Goal: find a crystal among 13 crystals of space group P-3m1 with a maximum zone-centre phonon frequency without LO shift of 566.1 cm⁻¹ ± 20.0 cm⁻¹. Each candidate gets its own SevenNet-l3i5 run in SevenNet 0.13.0. Earlier calculations give the mean nearest-neighbour distance of every candidate, listed below.

| candidate | mean nearest-neighbour distance (Å) |
|---|---|
| AlGaAu2O4 | 2.018 |
| CsAg3O2 | 2.348 |
| Al2Mo4CN | 2.286 |
| MnCdS2 | 2.659 |
| Ce2TiO6 | 2.182 |
| MnNiBi2 | 2.750 |
| Al2SnPbO6 | 1.958 |
| MnCrAs2 | 2.524 |
| AlGaHg2O4 | 2.086 |
| Sr3Nb2SnO9 | 2.207 |
| CoAgAs2 | 2.469 |
| Zr2MoN3 | 2.248 |
| LiAuB2C2 | 1.885 |

The choice leans on earlier results for crystals of space group P-3m1, where a larger mean nearest-neighbour distance has mostly meant a lower maximum zone-centre phonon frequency without LO shift. The first run is for CoAgAs2: 243.4 cm⁻¹. That's too low, so next is a crystal with a smaller mean nearest-neighbour distance: Ce2TiO6, at 2.182 Å. It gives 602.3 cm⁻¹. A linear estimate from the two most recent results suggests a mean nearest-neighbour distance of approximately 2.211 Å. The nearest remaining candidate is Sr3Nb2SnO9, with 2.207 Å, which yields 717.2 cm⁻¹. With Sr3Nb2SnO9, the result moved off target despite its mean nearest-neighbour distance. The search goes on. Since the value lies above the target, we choose a larger mean nearest-neighbour distance and calculate CsAg3O2 (2.348 Å), which gives 534.1 cm⁻¹. A straight line through the last two results puts the target at a mean nearest-neighbour distance of about 2.323 Å. Among the remaining candidates, Al2Mo4CN comes nearest, at 2.286 Å. It gives 567.5 cm⁻¹. That is the one. Finished after five runs.